Matching a target minimum optical phonon frequency in Ti2SiGe (C2/m) by varying the biaxial strain in the (001) plane

Which biaxial strain in the (001) plane gives Ti2SiGe (C2/m) a minimum optical phonon frequency of 56 cm⁻¹, within 2 cm⁻¹? To find out, we ran PBEsol calculations in GPAW at several settings. The available settings for this search are -1, 0, +1 and +2 %, so the answer has to be taken from these alone.

The first run, at 0 %, gives 45 cm⁻¹.

Because the value lies below the target and the direction is not yet known, we add a run at +1 %. It yields 34 cm⁻¹.

A straight line through the last two runs reaches the target at about -1.0 %. The nearest available setting is -1 %, which gives 55 cm⁻¹.

The run at -1 % gives 55 cm⁻¹, which meets the target of 56 cm⁻¹. In total, three runs were needed.